A search among crystals that contain cadmium for a given maximum zone-centre phonon frequency without LO shift

Among 14 crystals that contain cadmium, we look for a maximum zone-centre phonon frequency without LO shift of 706 cm⁻¹, within 30 cm⁻¹, and run SevenNet-0+D3(BJ) in SevenNet on one candidate at a time. Each candidate already has a calculated mean nearest-neighbour distance, shown in the table.

```
candidate,mean nearest-neighbour distance (Å)
In2Cd3GeO8 (Cm),2.05
Mg2ZnCdS4 (P3m1),2.41
RbCdHCO3 (P-6m2),1.69
Cd2SeS (R3m),2.57
MnZnCd2Te4 (Cm),2.70
Mg2Zn3Cd2S7 (R3m),2.38
ZrTa2CdO8 (Cm),1.98
CdCS3 (R-3c),1.91
Cd2HgSeS2 (Imm2),2.57
Cd4TeSeS2 (P3m1),2.59
Be4CdSe5 (I-4m2),2.27
ZnBe2Cd3S6 (P1),2.23
Mg2Cd2TeSe3 (P3m1),2.61
CdSe3C (R-3c),2.05
```

Among crystals that contain cadmium, a larger mean nearest-neighbour distance mostly goes with a lower maximum zone-centre phonon frequency without LO shift, according to earlier results. The search uses this to pick the next candidate. Our first calculation, on Mg2Cd2TeSe3, returns 299 cm⁻¹. Since the value lies below the target, we choose a smaller mean nearest-neighbour distance and calculate Be4CdSe5 (2.27 Å), which gives 543 cm⁻¹. The value falls short, so we move to In2Cd3GeO8, with a smaller mean nearest-neighbour distance of 2.05 Å. It returns 710 cm⁻¹. This crystal is the one the search looks for, so it ends here.